Our task is to find the share of As replaced by Sb at which GaAl3As4 (Amm2) has a mean nearest-neighbour distance of 2.488 Å, within 0.010 Å. Calculations with r2SCAN, run in VASP, will answer it. We can carry out runs at 0, 25, 50, 75 and 100 % and at no other settings.

Our first calculation is made at 0 %. It gives 2.456 Å.

An extreme setting was used first, and it produced a value below what we want. The search can only go one way from there. The next run, with 25 %, gives 2.487 Å.

This meets the tolerance, and no further runs are needed.